**Finding a crystal with a target elastic constant C11 among crystals that contain bromine**

Among 11 crystals that contain bromine, we search for one with an elastic constant C11 of 29.3 GPa, within 0.8 GPa, calculating each candidate in turn with PBE in GPAW.

The following table collects the formation energy of each candidate, as known from earlier calculations.

| candidate | structure | formation energy (eV/atom) |
|---|---|---|
| AgBr | rock salt | -0.38 |
| CsSnBr2Cl | P4/mmm | -1.38 |
| Ag3I2Br | P-3m1 | -0.31 |
| Rb2Na2PBr | P4mm | -0.76 |
| Rb2IBr | P4/mmm | -1.68 |
| Rb2CaZnBr6 | Fm-3m | -1.64 |
| KAgBr2 | P-3m1 | -1.07 |
| Cs2BrCl | P4mm | -1.91 |
| RbSnBr3 | cubic perovskite | -1.28 |
| Na3BrCl2 | P-6m2 | -1.74 |
| NaBr | rock salt | -1.66 |

For crystals that contain bromine, earlier results link the two properties: where the formation energy is higher, the elastic constant C11 is mostly higher too. That pattern steers the search. Ag3I2Br goes first, with an elastic constant C11 of 49.0 GPa. Since the value lies above the target, we choose Rb2CaZnBr6 for its lower formation energy, -1.64 eV/atom. Its result is 38.4 GPa. Too high. We turn to Cs2BrCl, whose formation energy is lower at -1.91 eV/atom, and obtain 29.7 GPa. The result meets the target of 29.3 GPa, so this crystal is the answer.